The question is at which biaxial strain in the (001) plane the minimum direct gap of MgZn2CdTe4 (Cm) reaches 1.004 eV, within 0.010 eV. I answer it with PBE calculations in VASP 6.6.1. Keep in mind that the setup allows 0, +0.75, +1.5 and +2.25 % and nothing else.

The first run, at +0.75 %, gives 1.084 eV.

The value lies above the target. To find the direction, I add a run at +2.25 %, which gives 0.964 eV.

Going by a straight line through the last two points, the target lies at about +1.75 %. So I take +1.5 %, the nearest setting, which gives 1.029 eV.

Although 1.004 eV falls between the results for the neighbouring settings +1.5 % and +2.25 %, neither of them comes within the tolerance, so the search ends without a match. Of the two, +1.5 % comes closest with 1.029 eV, and interpolating linearly between them puts the target near +1.79 %.